Goal: find which of 11 crystals of space group Pm has a mean nearest-neighbour distance of 2.4993 Å, within 0.0200 Å. We calculate the mean nearest-neighbour distance one candidate at a time with PBE in Quantum ESPRESSO.

The mean atomic mass is already known for every candidate:

\begin{tabular}{lr}
\hline
candidate & mean atomic mass (u) \\
\hline
Na2SbH2Cl & 34.20 \\
Hf2Ti3Mo3N8 & 56.28 \\
SiGe2Sn & 73.01 \\
ScAl2GaN4 & 28.08 \\
Ba3SrZr4O12 & 52.82 \\
TaNb3O10 & 44.26 \\
Ge2TeSe & 87.96 \\
Pt5RuSiGe2 & 138.87 \\
NiPtRu6Si4 & 81.04 \\
Sc2AlGaN4 & 30.33 \\
Sc3GaN4 & 32.58 \\
\hline
\end{tabular}

Earlier results for crystals of space group Pm show that those with a higher mean atomic mass mostly have a larger mean nearest-neighbour distance. This guides the choice of candidates.

We begin the search at Sc3GaN4, which yields 2.0771 Å.

That is too low, so we move to a crystal with a higher mean atomic mass: Ge2TeSe, at 87.96 u. It gives 2.6977 Å.

The linear estimate from the last two results points to a mean atomic mass near 70.26 u. The closest remaining candidate is SiGe2Sn, at 73.01 u. Result: 2.4860 Å.

This crystal is the one the search looks for, so it stops here.